Search among crystals that contain titanium for a crystal with a given Debye temperature

Calculations with PET-OMat-S in UPET were run on one candidate at a time to find which of 11 crystals that contain titanium had a Debye temperature of 465 K, within 10 K. The following values of volume per atom, one per candidate, came from earlier calculations.

| candidate | volume per atom (Å³) |
|---|---|
| Sc2TiRu3 (P-3m1) | 15.8 |
| TiNi2Cu (R3m) | 12.3 |
| LiTiS2 (R-3m) | 16.1 |
| HfTi2C2N (I4mm) | 10.9 |
| TiPbN2 (R-3m) | 13.3 |
| Zr4HfTi2WN8 (I4/mmm) | 11.3 |
| Ti3SeS2 (P-6m2) | 15.7 |
| TiAl2Ru3 (P-3m1) | 13.9 |
| Ti3Al2Mo3C4 (P3m1) | 12.5 |
| Ti5VN6 (C2/m) | 9.5 |
| TiNi6Si4 (P-6m2) | 12.0 |

Earlier results for crystals that contain titanium showed that those with a larger volume per atom mostly had a lower Debye temperature. This guided the choice of candidates.

Starting with HfTi2C2N, the result was 697 K. To bring the value down toward the target, TiAl2Ru3 was taken next for its larger volume per atom of 13.9 Å³. The result was 465 K. With a result within the tolerance around the target of 465 K, this crystal was taken as the match after two runs.